Step by step: choosing the biaxial strain in the (001) plane for a wanted in-plane stress in Sr2TiRuO6 (P4/mmm)

In this example we wanted to know at which biaxial strain in the (001) plane the in-plane stress of Sr2TiRuO6 (P4/mmm) reached 4.2 GPa, within 1.0 GPa. We answered this with PBE calculations in VASP. We restricted ourselves to -3, -1.5, +1.5 and +3 %, because no calculations could be carried out at any other setting.

We began with a run at -3 %, which gave -11.4 GPa. We were too low at this stage. Since more stretching needs more tensile stress, we moved to +1.5 %, on the side that should correct this. That run gave 4.9 GPa. The value lay within the tolerance, and the search was complete after two runs. For reference, interpolation between the runs suggested that exactly 4.2 GPa lay at about +1.31 %.